We looked for the strain along [11-20] under uniaxial stress at which the volume per atom of Al4Se3S (P3m1) comes to 23.680 Å³, allowing a tolerance of 0.010 Å³. Each run used PBE+D3(BJ) in VASP. Bear in mind that we can only look at -1, -0.5, 0, +0.5 and +1 %, since those are the settings for which runs can be done here.

At 0 %, the starting point, the result is 23.750 Å³.

The value so far is too high. Since stretching a crystal usually gives it more volume, the next setting to try is −0.5 %, which gives 23.684 Å³. The search is finished: the result lies within the tolerance, reached in two runs.